At which strain along [0001] under uniaxial stress does the volume per atom of SrCa2P2O8 (R-3m) reach 11.689 Å³, within 0.010 Å³? Calculations with PET-OMAD-S in UPET can answer this. Runs were possible at a fixed set of settings only. These were 0, +1.2, +2.4 and +3.6 %.

The first run is at +1.2 %. It gives 11.752 Å³. The search tries 0 % next and gets 11.687 Å³. The reason for this choice is simple. The value was too high, and stretching a crystal usually gives it more volume. That meets the target of 11.689 Å³, so the search is over.